Which of 12 crystals that contain zinc has a band gap of 2.438 eV, within 0.100 eV? The band gap is calculated with PW91 in FLEUR, one candidate at a time. Before these calculations, each structure was relaxed with PBEsol.

Each candidate's mean atomic mass is known beforehand, as listed below.

```
candidate      structure  mean atomic mass (u)
ZnCdSeS             P3m1                 72.21
Zn3GaNi3Bi          Amm2                 81.37
Zn2TeSe             R-3m                 84.33
ZnSnTe2             R-3m                109.82
Mg2ZnCdO4         P4/mmm                 36.30
ZnCd2SeS2           Imm2                 72.22
ZnSnB4              Pmmm                 37.89
NaZnAs            P4/nmm                 54.43
VZn2Au            P4/mmm                 94.67
ScZnAlO4             R3m                 28.76
LiZnP       half-Heusler                 34.43
ZnCuRh4O8          F-43m                 47.75
```

Guide for crystals that contain zinc, from earlier results: a higher mean atomic mass mostly comes with a smaller band gap.

Calculated first, ZnSnB4 has a band gap of 0.000 eV.

That is too low, so a crystal with a lower mean atomic mass is next: ScZnAlO4, at 28.76 u. It gives 3.338 eV.

On a straight line through the last two points, the target lies near a mean atomic mass of 31.22 u. LiZnP (34.43 u) is nearest and yields 1.273 eV.

Outcome: no match. The results and the search rule set a window for mean atomic mass from 28.76 u to 34.43 u. No untried candidate lies in the window. The closest result was 3.338 eV, for ScZnAlO4.